The aim is to find the share of S replaced by Se at which AgGaS2 (I-42d) has a lattice parameter a of 5.9777 Å, to within 0.0300 Å. Each trial setting is calculated with MACE-MPA-0 using MACE. Runs are available at 0, 25, 75 and 100 % and at no other settings.

At 75 %, the starting point, the calculation yields 6.0415 Å.

The result is too high, but a single run says nothing about which way to go. A second run at 25 % gives 5.9006 Å.

Since 25 % and 75 % are neighbours among the available settings and the target of 5.9777 Å lies between their results, there is nothing further to try. Neither result is within the tolerance. The nearer one belongs to 75 %, at 6.0415 Å. Interpolating linearly between them, the target would be met at roughly 52 %.